Search for the share of Si replaced by Ge that yields a target density in WSi2 (I4/mmm)

The share of Si replaced by Ge required for the density of WSi2 (I4/mmm) to reach 11.12 g/cm³, within a tolerance of 0.10 g/cm³, is located by a series of PET-OMAD-S runs in UPET 0.3.1. The accessible settings were limited to 0, 25, 50, 75 and 100 %, and no intermediate values were considered.

At 25 %, a value of 10.55 g/cm³ is obtained.

As this value lies below the target and the direction of change is not yet known, a second run is performed at 50 %, giving 11.14 g/cm³. This result is within the tolerance, so the search was concluded.